How the isotropic strain changes the width of the top valence band of SnTe (rock salt)

Here is our question. At which isotropic strain does the width of the top valence band of SnTe (rock salt) reach 2.91 eV, within 0.03 eV? We answer it with PBE calculations in the unnamed code. Keep in mind that only a few settings are available. They are 0, +0.17, +1.05 and +2.96 %.

Let us start with 0 %. The result is 3.49 eV. The first run sat at one end of the range of settings, and its result came out too high. That leaves settings on one side only. The next run, at +1.05 %, gives 3.28 eV. Let us use a straight line through the last two results. It suggests about +2.90 %. The closest setting we can run is +2.96 %. The result there is 2.93 eV. The result at +2.96 % is 2.93 eV. That lies within the tolerance. The search ends here.